Which of these 12 crystals that contain germanium has a volume per atom of 10.18 Å³? We accept anything within 0.60 Å³ and check candidates one by one with PBE calculations in GPAW 26.7.0.

The mean atomic mass is known for each crystal on the list:

| candidate | mean atomic mass (u) |
|---|---|
| InGeSnSb3Te8 (Pm) | 121 |
| MnGeO3 (R3c) | 35 |
| Si3Ge3N8 (R-3m) | 30 |
| NaGe (Fd-3m) | 48 |
| LaAl2Ge2 (P-3m1) | 68 |
| MgZnGeSe4 (C2/m) | 68 |
| Zr2HfGeS8 (P-4m2) | 58 |
| GeFe2O4 (spinel) | 35 |
| ZrGe2O6 (C222) | 37 |
| CdGeP2 (I-42d) | 62 |
| GeSn (Fmmm) | 96 |
| TiVGe2 (Cmmm) | 61 |

Among crystals that contain germanium, earlier results show that a higher mean atomic mass mostly comes with a larger volume per atom. This guides which candidate we try next.

We start with Si3Ge3N8, and its volume per atom comes out as 9.37 Å³. As the result falls short of the target, MnGeO3, with a higher mean atomic mass of 35 u, is calculated next and gives 10.38 Å³. So this crystal is the one we wanted, and we are done.